Which of 12 crystals of space group R-3 has an elastic constant C33 of 40 GPa, within 10 GPa? Candidates are run in turn with MACE-MPA-0+D3(BJ) in MACE.

The candidates and their formation energies, as obtained in earlier calculations, are listed here.

| candidate | formation energy (eV/atom) |
|---|---|
| Ce2AlGaO6 | -3.1104 |
| InGeTe3 | -0.1708 |
| La2AlGaO6 | -3.2624 |
| ScAlO3 | -3.4607 |
| NaTaO3 | -2.8297 |
| Al3InO6 | -2.8222 |
| Sc2AlGaO6 | -3.1251 |
| La2TiPbO6 | -3.0190 |
| Y2AlGaO6 | -3.2182 |
| Li2NbSbO6 | -2.2902 |
| GePTe3 | 0.0915 |
| ScSiSe3 | -1.1080 |

The choice of candidates follows a trend seen earlier for crystals of space group R-3. Where the formation energy is higher, the elastic constant C33 is mostly lower.

Run 1: Li2NbSbO6, 241 GPa. Above target. The next candidate, InGeTe3, has a higher formation energy of -0.1708 eV/atom and returns 33 GPa. This crystal meets the target, and no further candidates need to be checked.